Goal: an electron affinity of 3.08 eV, with a tolerance of 0.07 eV. Candidates: 11 films with (110) faces. Method: PBE0@PBE in GPAW, one crystal per run. Geometries were taken from PBE relaxations done before these calculations. Known from earlier calculations, the band gap values of the candidates are as follows.

```
candidate        crystal structure                     film  band gap (eV)
Al2O3(110)                    C2/m                    5.7 Å            6.4
Na2LiGaAs2(110)               Cmce                    9.2 Å            2.0
LaNO4(110)                I4_1/amd                    5.0 Å            5.6
Ca3BN3(110)                 P4/mmm                   12.6 Å            2.4
GaP(110)               zinc blende                    3.9 Å            3.3
ZnTe(110)              zinc blende                   10.9 Å            3.1
AlAs(110)              zinc blende                   10.1 Å            2.1
TlI(110)                 rock salt                   12.6 Å            3.5
GaAs(110)              zinc blende                    8.1 Å            2.3
B7As2P5(110)                     –  11 Å, As at the surface            1.8
Pb2SeS(110)                 P4/mmm                   12.2 Å            2.3
```

Earlier results for films with (110) faces show that a larger band gap mostly goes with a smaller electron affinity. This guides the choice. Starting with AlAs(110) gives 4.05 eV. To bring the value down, the next candidate has a larger band gap: GaP(110) (3.3 eV). It returns 3.09 eV. Done in two runs: this crystal is the one that was looked for.